### A search among films with (001) faces for a chosen ionisation energy

In this section I look among 16 films with (001) faces for one whose ionisation energy is 4.613 eV, to within 0.100 eV. Each candidate was calculated in turn with SCAN, using VASP 6.6.1. I did not relax the structures with the method used for the properties but beforehand, with PBEsol. For each candidate I already have the band gap from previous calculations, which the following table lists.

```json
[
  {"candidate": "MnWO4(001)", "crystal structure": "P2/c", "film": "10.0 Å", "band gap (eV)": 1.46},
  {"candidate": "Zn2Te3O8(001)", "crystal structure": "C2/c", "film": "5.8 Å", "band gap (eV)": 3.68},
  {"candidate": "ZrGeO4(001)", "crystal structure": "I4_1/a", "film": "10.5 Å", "band gap (eV)": 4.40},
  {"candidate": "TaAlSeO3(001)", "crystal structure": "–", "film": "10 Å, Se at the surface", "band gap (eV)": 1.43},
  {"candidate": "PbTe(001)", "crystal structure": "rock salt", "film": "9.7 Å", "band gap (eV)": 0.85},
  {"candidate": "Al2O3(001)", "crystal structure": "C2/m", "film": "10.9 Å", "band gap (eV)": 3.42},
  {"candidate": "TiO2(001)", "crystal structure": "–", "film": "14 Å, O at the surface", "band gap (eV)": 3.08},
  {"candidate": "YN(001)", "crystal structure": "–", "film": "15 Å, Y at the surface", "band gap (eV)": 0.52},
  {"candidate": "Zr3S2O4(001)", "crystal structure": "–", "film": "8 Å, S at the surface", "band gap (eV)": 1.82},
  {"candidate": "InI(001)", "crystal structure": "Cmcm", "film": "14.1 Å", "band gap (eV)": 1.85},
  {"candidate": "NaCl(001)", "crystal structure": "rock salt", "film": "14.0 Å", "band gap (eV)": 5.91},
  {"candidate": "ZrO2(001)", "crystal structure": "I4_1/amd", "film": "10.7 Å", "band gap (eV)": 3.69},
  {"candidate": "KI(001)", "crystal structure": "rock salt", "film": "7.0 Å", "band gap (eV)": 4.77},
  {"candidate": "SnO2(001)", "crystal structure": "–", "film": "8 Å, O at the surface", "band gap (eV)": 1.07},
  {"candidate": "TaAlTeO3(001)", "crystal structure": "–", "film": "10 Å, Te at the surface", "band gap (eV)": 0.23},
  {"candidate": "NaF(001)", "crystal structure": "rock salt", "film": "11.6 Å", "band gap (eV)": 6.58}
]
```

To choose among the candidates, I rely on a trend seen in earlier results for films with (001) faces: where the band gap is larger, the ionisation energy is mostly higher as well.

The search starts with Zn2Te3O8(001). Its ionisation energy is 6.123 eV. As the value is too high, I went on to TaAlSeO3(001), whose band gap of 1.43 eV is smaller. The calculation gives 6.319 eV. Against the tendency I had assumed, TaAlSeO3(001) moves the value away from the target. This shows that the band gap does not determine everything. The search continues. Since the value exceeds the target, the next candidate should have a smaller band gap. I chose YN(001) (0.52 eV) and obtained 3.358 eV. From the last two results, a linear estimate gives a band gap of about 0.91 eV for the target. The candidate left with the closest band gap is PbTe(001) (0.85 eV), and it gives 4.570 eV. That matches the target of 4.613 eV, and the search among the crystals is complete.